Among 8 crystals with the rock-salt structure, we look for one with a transverse speed of sound of 2.73 km/s, within 0.06 km/s, calculating the transverse speed of sound with r2SCAN in VASP 6.6.1 for one candidate at a time. For reference, the table below lists the mean nearest-neighbour distance of each candidate, taken from earlier calculations.

```
candidate  mean nearest-neighbour distance (Å)
CoSe                                     2.456
BaSe                                     3.336
SnO                                      2.529
MoC                                      2.181
BeSe                                     2.458
WC                                       2.186
LaP                                      3.033
CrTe                                     2.867
```

For crystals with the rock-salt structure, earlier results indicate that the transverse speed of sound is mostly lower where the mean nearest-neighbour distance is larger. We rely on this when choosing candidates.

1. First in line is CrTe. Its transverse speed of sound is 2.32 km/s.
2. To bring the result up, we pick a crystal with a smaller mean nearest-neighbour distance, namely SnO (2.529 Å), and obtain 1.90 km/s.
3. Contrary to the rule of thumb, SnO takes us further from the target. The mean nearest-neighbour distance evidently does not decide everything, and the search goes on. Since the value is too low, the next candidate should have a smaller mean nearest-neighbour distance. We chose MoC, with 2.181 Å, and found 4.46 km/s.
4. The last two results, joined by a straight line, suggest a mean nearest-neighbour distance of about 2.416 Å. Among the remaining crystals, CoSe with 2.456 Å is closest. Its result is 2.70 km/s.

This is within the tolerance of the target value, so this crystal is the one we were looking for, found after four runs.